Determination of the share of Si replaced by Sn that gives Si2GeN4 (P2_1/m) a specified lattice parameter c

The aim is to determine at which share of Si replaced by Sn the lattice parameter c of Si2GeN4 (P2_1/m) reaches 8.071 Å, within 0.030 Å. This is addressed with calculations at the PBEsol level in VASP 6.6.1. Calculations are available only at 0, 25, 50, 75 and 100 %.

A first calculation at 100 % yields 8.519 Å.

A value that is too high at the very edge of the range leaves only one direction open. Accordingly, 50 % is tried next, with a result of 8.087 Å. This lies within the tolerance, and no further runs are required.